A search over pressure for the wanted lattice parameter c of Mn2Sb2O5 (P-3m1)

Take Mn2Sb2O5 (P-3m1). We change its pressure until the lattice parameter c is 12.462 Å, within 0.020 Å. The calculations are rev-vdW-DF2, done in VASP. The catch is that runs exist for 0, 1.5, 3 and 4.5 GPa and for nothing in between.

At 0 GPa, the first run gives 12.648 Å.

The value came out too high. What we know is that pressure usually shortens the lattice parameters. So 1.5 GPa is the sensible next step. It gives 12.455 Å. This meets the target 12.462 Å within the tolerance. No more runs are needed.